# Search among films that contain gallium for a given ionisation energy

Which of the 12 films that contain gallium has an ionisation energy of 5.987 eV, within 0.040 eV, is found by calculating candidates in turn with PBEsol in GPAW 26.7.0. For each candidate, the band gap is already available from previous calculations:

| candidate | crystal structure | film | band gap (eV) |
|---|---|---|---|
| Ga2In2AsP2N(11-20) | – | 8 Å, N at the surface | 1.010 |
| AlGaIn2As4(010) | Cm | 10.4 Å | 0.762 |
| GaInS3(010) | Cc | 10.0 Å | 0.555 |
| AlGa4InAs6(010) | Cm | 12.2 Å | 0.809 |
| Ga3AsP2(11-20) | P3m1 | 3.9 Å | 1.766 |
| Sc2GaInO6(10-10) | P-3m1 | 5.8 Å | 1.376 |
| GaAs(110) | zinc blende | 14.1 Å | 0.697 |
| GaIn2Sb3(100) | Imm2 | 9.0 Å | 0.658 |
| AlGaBSb3(11-20) | P3m1 | 4.1 Å | 1.226 |
| NaLiGa2Te4(100) | I-4 | 13.5 Å | 1.514 |
| GaAgSe2(110) | I-42d | 4.2 Å | 2.205 |
| Al2Ga3As5(010) | Cm | 8.1 Å | 0.986 |

In earlier results for films that contain gallium, the band gap and the ionisation energy mostly rise together: a larger band gap, a higher ionisation energy. This trend guides the search among the candidates.

NaLiGa2Te4(100) is calculated first and gives 5.343 eV. Too low, so a larger band gap is chosen: GaAgSe2(110), at 2.205 eV. Result: 6.015 eV. This is the crystal that was looked for. The search took two runs.